Which of 11 crystals of three elements has a minimum direct gap of 4.0 eV, within 0.1 eV? To find out, the minimum direct gap is calculated with WC in SIESTA 5.4.2 for one candidate at a time. As a starting point, the formation energy of each candidate is taken from earlier calculations and shown in the table.

```
candidate         structure  formation energy (eV/atom)
LiBeP                P4/nmm                      -0.586
LuTeF                  R-3m                      -2.487
ScNbO4                 P2/c                      -3.224
TaAlO4                 Pbcn                      -3.080
BaAu2O2            I4_1/amd                      -1.194
LuTaO4                 C2/c                      -3.478
Ca3SiSe                P3m1                      -0.909
CsInS2               I4/mcm                      -1.051
CsSnI3     cubic perovskite                      -1.223
ZrSiC2                 P3m1                      -0.046
LuYO3                I4/mcm                      -3.341
```

Among crystals of three elements, a higher formation energy has mostly gone together with a smaller minimum direct gap in earlier results, and the search makes use of this.

The search starts with ZrSiC2. Its minimum direct gap is 0.8 eV. With the last value too low, ScNbO4 is taken next, as its formation energy (-3.224 eV/atom) is lower. The calculation yields 3.4 eV. Below the target as it is, this result calls for a crystal with a lower formation energy. The choice falls on LuTaO4, with -3.478 eV/atom, which gives 4.0 eV. The crystal sought is therefore this one, found within the tolerance of the target after three runs.